This section determines the pressure for which BeAl (WC type) attains a lattice parameter a of 2.652 Å, to within 0.003 Å, using r2SCAN calculations in VASP 6.6.1. The calculations are possible at the settings 0, 2, 4, 6 and 8 GPa and at no others.

As a starting point, a run at 2 GPa yields 2.666 Å. So far the value is too high. Since pressure usually shortens the lattice parameters, the next setting should lie on the side that corrects this, and 6 GPa was chosen. It gave 2.635 Å. Drawing a straight line through the last two runs places the target near 3.8 GPa. The closest setting that can be used is 4 GPa, and there the result is 2.650 Å. With this result the target of 2.652 Å is met within the tolerance, and the search ends.